The aim is to find, among 15 films with (100) faces, one whose ionisation energy is 4.554 eV to within 0.200 eV. Each candidate is calculated in turn with PW91, using SIESTA. The crystal structures used here had been relaxed beforehand with PBE.

Earlier calculations give the band gap of each candidate, listed below.

<table>
<tr><th>candidate</th><th>crystal structure</th><th>film</th><th>band gap (eV)</th></tr>
<tr><td>LaAlO3(100)</td><td>I4/mcm</td><td>10.8 Å</td><td>3.7</td></tr>
<tr><td>Mg5ZnO6(100)</td><td>C2/m</td><td>4.5 Å</td><td>0.6</td></tr>
<tr><td>CsClO3(100)</td><td>Pmn2_1</td><td>9.8 Å</td><td>5.2</td></tr>
<tr><td>Si2PbC3(100)</td><td>Imm2</td><td>9.8 Å</td><td>0.1</td></tr>
<tr><td>Mg2SiSnN4(100)</td><td>I-4</td><td>4.7 Å</td><td>0.7</td></tr>
<tr><td>HfO2(100)</td><td>Pca2_1</td><td>5.3 Å</td><td>4.0</td></tr>
<tr><td>CaMg2Sn2S5(100)</td><td>I4/mmm</td><td>8.0 Å</td><td>1.4</td></tr>
<tr><td>SiGe2(100)</td><td>Pmn2_1</td><td>8.0 Å, H-capped</td><td>1.4</td></tr>
<tr><td>HfGeO4(100)</td><td>Cmmm</td><td>13.2 Å</td><td>0.9</td></tr>
<tr><td>Ga2O3(100)</td><td>C2/m</td><td>18.2 Å</td><td>1.9</td></tr>
<tr><td>GaCuS2(100)</td><td>Pmn2_1</td><td>5.7 Å</td><td>1.1</td></tr>
<tr><td>Ga2InN3(100)</td><td>Cmc2_1</td><td>5.0 Å</td><td>1.1</td></tr>
<tr><td>GaTlTeSe(100)</td><td>P4/mbm</td><td>8.5 Å</td><td>0.8</td></tr>
<tr><td>BaLi2Si(100)</td><td>Pmmn</td><td>4.7 Å</td><td>0.4</td></tr>
<tr><td>KAlF4(100)</td><td>I-4m2</td><td>14.6 Å</td><td>6.1</td></tr>
</table>

To pick the next candidate, it helps that in earlier results for films with (100) faces, those with a larger band gap mostly had a higher ionisation energy.

The search begins with Mg5ZnO6(100). Its ionisation energy is 3.614 eV. Too low a value calls for a larger band gap. The candidate CaMg2Sn2S5(100), with 1.4 eV, is calculated next and gives 4.554 eV. This is the crystal we were looking for, so the search stops here.